Here we search for the biaxial strain in the (001) plane that gives AlIn4Sb3P2 (Imm2) a volume per atom of 30.35 Å³, within 0.02 Å³, using MACE-MPA-0 in MACE. The choice is limited to -1, -0.5, 0, +0.5 and +1 %, the only settings at which runs can be made.

The search begins at 0 %, which gives 30.47 Å³.

Because stretching a crystal usually gives it more volume, a value that is too high points to -0.5 %. That run gives 30.36 Å³. That is close enough to the target of 30.35 Å³, and we are done after two runs.